# On the biaxial strain in the (001) plane required for a given density of FeNi (P4/mmm)

The task is to find the biaxial strain in the (001) plane at which the density of FeNi (P4/mmm) reaches 8.72 g/cm³, within 0.02 g/cm³. This is answered by calculations with PBEsol in GPAW. A run may be performed at each of the settings -2.4, -1.2, 0, +1.2 and +2.4 %, but at no other setting.

The initial calculation at −2.4 % yields 8.98 g/cm³.

The current value is too high. It is known that stretching a crystal usually lowers its density, so the search continues with −1.2 %, which yields 8.87 g/cm³.

The straight line through the two most recent results meets the target at roughly +0.4 %. At 0 %, the nearest setting available, the result is 8.76 g/cm³.

The direction was correct but the step was insufficient. At +1.2 %, further along, the result is 8.66 g/cm³.

No available setting meets the target of 8.72 g/cm³. The neighbouring settings 0 % and +1.2 % bracket it, yet both results fall outside the tolerance. The nearest is 0 %, at 8.76 g/cm³, and linear interpolation between the two places the target at about +0.5 %.

The table below summarises every run described so far, arranged in the order of execution.

\begin{tabular}{lr}
\hline
strain (\%) & density (g/cm³) \\
\hline
-2.4 & 8.98 \\
-1.2 & 8.87 \\
0 & 8.76 \\
1.2 & 8.66 \\
\hline
\end{tabular}